Band gap across crystals of space group P-43m

There are 14 crystals of space group P-43m to choose from. We want one whose band gap is 1.74 eV, to within 0.04 eV. The band gap is calculated for each candidate in turn, with GPAW at the MS2 level. Before these calculations, all structures had been relaxed with PBEsol. For all candidates, the mean atomic mass is known in advance:

\begin{tabular}{lr}
\hline
candidate & mean atomic mass (u) \\
\hline
ZnCd3Se4 & 89.81 \\
Al4Sb3As & 68.52 \\
Na2Cd3Te4 & 99.29 \\
CaZn3O4 & 37.53 \\
NbCu3Se4 & 74.93 \\
SiSn3C4 & 54.03 \\
MgZn3O4 & 35.56 \\
Al4SbAs3 & 56.81 \\
Zn3CdSe4 & 78.05 \\
Rb4WS4 & 72.66 \\
NbCu3Te4 & 99.24 \\
Ga3AlN4 & 36.52 \\
NbCu3S4 & 51.47 \\
Na2Cd3Se4 & 77.68 \\
\hline
\end{tabular}

The choice is guided by earlier results for crystals of space group P-43m. They show that a higher mean atomic mass mostly comes with a smaller band gap.

1. Candidate 1 is Ga3AlN4. It gives 2.51 eV.
2. Above target. The next choice is Rb4WS4, with a higher mean atomic mass of 72.66 u. Its result is 0.00 eV.
3. Drawing a straight line through the last two results gives a mean atomic mass of about 47.61 u. We pick NbCu3S4, whose mean atomic mass of 51.47 u is closest. It gives 1.86 eV.
4. From a linear estimate, the target sits at a mean atomic mass of about 52.84 u. SiSn3C4 (54.03 u) is the closest candidate left. We get 1.75 eV.

This is the crystal the search was after. It took four runs to find it.